## Crystals of space group P-6m2 with a specified longitudinal speed of sound

The task is to find, among 9 crystals of space group P-6m2, one with a longitudinal speed of sound within 0.1 km/s of 6.1 km/s. Each candidate requires a separate PET-OMat-S calculation in UPET.

The mean atomic mass of each candidate, known beforehand, is given in the table.

| candidate | mean atomic mass (u) |
|---|---|
| Ti4AlPbC2 | 56.21 |
| NiCu6Pt | 79.38 |
| Cr2AsP | 52.47 |
| Ti6NbCrC4 | 40.01 |
| Ta2MoCN2 | 82.98 |
| Ag4Pt3Ir | 151.12 |
| NiPtRu2 | 113.98 |
| Ge3Pb | 106.27 |
| Zr7V | 86.19 |

Among crystals of space group P-6m2, a higher mean atomic mass has in earlier results mostly gone with a lower longitudinal speed of sound. The choice of candidates follows this rule. Calculation begins with Ge3Pb, which gives 3.4 km/s. Too low. Next: Ti6NbCrC4, with a lower mean atomic mass (40.01 u). Result: 7.0 km/s. A linear estimate gives about 56.58 u for the mean atomic mass required. Among the candidates not yet calculated, Ti4AlPbC2 is closest at 56.21 u. Its result is 6.3 km/s. Too high. Next: NiCu6Pt, with a higher mean atomic mass (79.38 u). Result: 4.6 km/s. No untried candidate has a mean atomic mass in the interval from 56.21 u to 79.38 u, which is where the results and the search rule put the wanted crystal. The search therefore stops here, after four runs. Of the crystals computed, Ti4AlPbC2 came closest, with 6.3 km/s.